A search was made for the share of Ba replaced by Sr that brought the lattice parameter a of BaZrO3 (cubic perovskite) to 4.167 Å, within 0.002 Å, using calculations with rigid-ion Morse in LAMMPS 22 Jul 2025. Only the settings 0, 25, 50, 75 and 100 % were accessible to the calculations.

A first calculation was carried out at 0 % and gave 4.196 Å. Because the opening run sat at an extreme of the range and its result exceeded the target, the search continued from the one side left open. Setting 25 % was tried next and yielded 4.187 Å. Drawing a straight line through the two most recent results gave an estimate of about 81 %. At 75 %, the nearest setting available, the value was 4.168 Å. This value satisfied the tolerance set for the target, and the search finished after three runs in total.